For AgW (Cmmm), the pressure is sought at which the density comes to 15.48 g/cm³, with a tolerance of 0.04 g/cm³. The runs are PBEsol calculations performed in VASP 6.6.1. Runs can be performed at 0, 2.5, 5 and 7.5 GPa and at no other settings.

The initial run is made at 0 GPa and yields 15.03 g/cm³. The current value is too low. It is known that pressure raises the density. The search therefore moves to 5 GPa, which yields 15.41 g/cm³. The last step was in the correct direction but too small. A further step to 7.5 GPa yields 15.59 g/cm³. Neither 5 GPa nor 7.5 GPa gives a result within the tolerance, although they are neighbouring settings and the target, 15.48 g/cm³, lies between their results. The closest result is 15.41 g/cm³, for 5 GPa. A linear estimate places the target at about 6.0 GPa.